# Searching among films that contain strontium for a given ionisation energy

I wanted to find out which of 12 films that contain strontium had an ionisation energy of 6.0 eV, within 0.1 eV. The candidates were calculated one at a time with PBE in VASP. The table below lists the band gap of each candidate, taken from earlier calculations.

```
candidate,crystal structure,film,band gap (eV)
Sr2HfO4(010),Pbam,10.3 Å,2.9
SrCaCu2Sb2(11-20),P-3m1,9.0 Å,0.4
SrHfCO(11-20),R3m,5.2 Å,0.4
Sr2ZrHfO6(100),I4/m,11.6 Å,3.9
SrIn2SbP(11-20),P6_3mc,4.4 Å,0.5
SrCa2Br2F4(110),–,"10 Å, Br at the surface",4.3
SrAuBi(11-20),P6_3/mmc,4.9 Å,0.7
Sr2TiSnO6(100),P4/mbm,5.7 Å,2.5
SrZrO3(100),Pnma,8.8 Å,3.5
BaSrZrHfO6(100),I-4,8.8 Å,3.5
SrMgO2(001),Pnma,17.1 Å,2.7
SrSb2O6(11-20),P-31m,8.0 Å,1.8
```

The choice was guided by earlier results for films that contain strontium, in which a larger band gap was mostly found together with a higher ionisation energy. First, Sr2TiSnO6(100) was calculated, giving an ionisation energy of 5.5 eV. The value was too low. The next candidate therefore had a larger band gap: Sr2HfO4(010), with 2.9 eV, which gave 4.3 eV. The result for Sr2HfO4(010) moved away from the target, against the rule of thumb, which showed that the band gap was not all that mattered. The search continued. To bring the value up, a candidate with a larger band gap was needed. The choice was Sr2ZrHfO6(100), at 3.9 eV, and its result was 6.0 eV. This crystal was therefore the one sought, found after three runs.